Search over share of P replaced by As for a target volume per atom of Ni2P (P-62m)

Task: find the share of P replaced by As at which Ni2P (P-62m) has a volume per atom of 11.693 Å³ (tolerance 0.070 Å³). Calculations are run with PBEsol in VASP. No settings other than 0, 33.3, 66.7 and 100 % can be run.

Run 1, at 33.3 %: 11.206 Å³. Result too low. A second setting, 100 %, is tested to fix the direction. It gives 12.089 Å³. The last two runs, joined by a straight line, put the target near 70 %. At 66.7 %, the nearest available setting, 11.706 Å³ is obtained. The result lies within the tolerance of the target, so the search was ended after three runs.

The runs described above are tabulated below in order of execution.

| share replaced (%) | volume per atom (Å³) |
|---|---|
| 33.3 | 11.206 |
| 100 | 12.089 |
| 66.7 | 11.706 |